Setting the maximum atomic spin moment of Mn2SeS (R-3m) by biaxial strain in the (11-20) plane

At what biaxial strain in the (11-20) plane does the maximum atomic spin moment of Mn2SeS (R-3m) come to 3.764 μB, to within 0.007 μB? I looked for it with PBEsol, run in the unnamed code. At the moment the only settings I can compute are 0, +1.2, +2.4 and +3.6 %.

The first run, at 0 %, gives 3.709 μB.

Since the first run already used a setting at the end of the range, there was nowhere to go but back. Its value had been too low. I moved to +2.4 %. That run gives 3.814 μB.

A linear estimate through the last two runs points to about +1.3 %. +1.2 % is the nearest setting available, and it gives 3.765 μB.

That result meets the target within the tolerance. No further runs are needed.